Calculations with PBEsol in SIESTA were used to find at which strain along [100] under uniaxial stress the volume per atom of ZrNbCN (P4/mmm) came to 11.490 Å³, within 0.004 Å³. Only the settings -1.5, -1, -0.5 and 0 % were open to calculation.

At −0.5 %, the starting point, the result was 11.466 Å³. The result up to this point was too low. Because stretching a crystal usually gives it more volume, the setting was changed to 0 %. This gave 11.492 Å³. With this value inside the tolerance, the search was complete after two runs. Interpolating between the runs, exactly 11.490 Å³ would have been reached at about −0.038 %.